The goal is a crystal with an ionisation energy of 6.85 eV, within 0.08 eV. The candidates are 10 films with (11-20) faces. We compute them one after another with vdW-DF-cx in SIESTA. Before computing these properties, we relaxed each structure with PBEsol. Earlier calculations give the band gap of each candidate, as listed below.

| candidate | crystal structure | film | band gap (eV) |
|---|---|---|---|
| CdPbSeS(11-20) | R3m | 4.1 Å | 1.9 |
| B2PN(11-20) | R3m | 8.7 Å | 0.2 |
| Ga2PN(11-20) | R3m | 3.5 Å | 2.5 |
| LiNbO3(11-20) | R3c | 10.3 Å | 3.0 |
| GaInSbAs(11-20) | P3m1 | 4.3 Å | 1.6 |
| AlGa4P5(11-20) | R3m | 7.7 Å | 1.2 |
| MgS2(11-20) | R-3m | 5.9 Å | 1.1 |
| Ga2BiAs(11-20) | R3m | 4.2 Å | 1.2 |
| LiAlS2(11-20) | R3m | 5.6 Å | 1.9 |
| Li2NbBiO6(11-20) | R-3 | 5.2 Å | 1.1 |

In earlier results for films with (11-20) faces, a larger band gap usually accompanies a higher ionisation energy. Candidates are chosen with this in mind.

The search begins with Li2NbBiO6(11-20). Its ionisation energy is 6.63 eV.

This falls short of the target. The next candidate has a larger band gap. We choose AlGa4P5(11-20), with 1.2 eV, which yields 5.31 eV.

Contrary to the trend, AlGa4P5(11-20) takes us further from the target. This shows that the band gap does not decide everything. We continue. Since the value is below the target, we try Ga2PN(11-20), with a larger band gap of 2.5 eV. This gives 5.57 eV.

Since the value is below the target, we try LiNbO3(11-20), with a larger band gap of 3.0 eV. This gives 6.89 eV.

This crystal is therefore the one sought, and the search ends.